Among 10 crystals of space group Pmmm, we look for one with a Debye temperature of 574 K, within 10 K. The Debye temperature is calculated for one candidate at a time with MACE-MPA-0 in MACE. The mean atomic mass needs no new calculation, since it is known for every candidate. Here it is.

| candidate | mean atomic mass (u) |
|---|---|
| FeNi2Mo | 67.30 |
| ZrHf3PC3 | 86.71 |
| Mg2Pb2Te3Se | 115.60 |
| Hf3VN4 | 80.31 |
| TaNbAl12Mo2 | 49.35 |
| HfSi2SnO8 | 40.11 |
| CoAgRu2 | 92.24 |
| Sn2Pb2Te3Se | 139.20 |
| ZrHf3N4 | 85.34 |
| BaSrZrRuO6 | 51.32 |

Previous results for crystals of space group Pmmm point to a pattern. Those with a higher mean atomic mass tend to have a lower Debye temperature, and this pattern steers the search.

1. First in line is Mg2Pb2Te3Se, with a result of 200 K.
2. The result is below the target. Turning to a crystal with a lower mean atomic mass, we pick HfSi2SnO8 (40.11 u) and get 632 K.
3. A linear estimate from the two latest results suggests a mean atomic mass of roughly 50.25 u. Among those not yet tried, TaNbAl12Mo2 is nearest, with 49.35 u. Its result is 574 K.

This is close enough to the target of 574 K, so this crystal is the one the search was looking for, found after three runs.